## Ionisation energy as a selection criterion for single layers that contain chlorine

Among 12 single layers that contain chlorine, one is sought whose ionisation energy lies within 0.100 eV of 8.828 eV. The ionisation energy is obtained candidate by candidate from r2SCAN calculations in GPAW. Earlier calculations give the band gap of every candidate, as set out in the following table.

<table>
<tr><th>candidate</th><th>band gap (eV)</th></tr>
<tr><td>ZrCl2</td><td>0.8</td></tr>
<tr><td>CaMg2Cl6</td><td>6.2</td></tr>
<tr><td>ScCl3</td><td>4.4</td></tr>
<tr><td>Zn3SiPb2Cl18</td><td>1.9</td></tr>
<tr><td>ZnSiCl6</td><td>4.4</td></tr>
<tr><td>ZnCl2</td><td>5.3</td></tr>
<tr><td>YCl3</td><td>5.6</td></tr>
<tr><td>CoCl2</td><td>1.5</td></tr>
<tr><td>PbCl2</td><td>3.5</td></tr>
<tr><td>VClO</td><td>0.2</td></tr>
<tr><td>VCrCl6</td><td>0.8</td></tr>
<tr><td>CaMg4ZnCl12</td><td>5.6</td></tr>
</table>

In earlier results for single layers that contain chlorine, those with a larger band gap have mostly shown a higher ionisation energy. The search makes use of this.

1. Starting with Zn3SiPb2Cl18, one obtains 8.079 eV.
2. The value lies below the target, so PbCl2, whose band gap of 3.5 eV is larger, is calculated next, giving 7.575 eV.
3. With PbCl2, the search moves away from the target despite the rule of thumb, indicating that more than the band gap matters. With the result below the target, YCl3 follows, having a band gap of 5.6 eV, which is larger. Its result is 8.767 eV.

This crystal meets the target within the tolerance and is the one sought, found after three runs.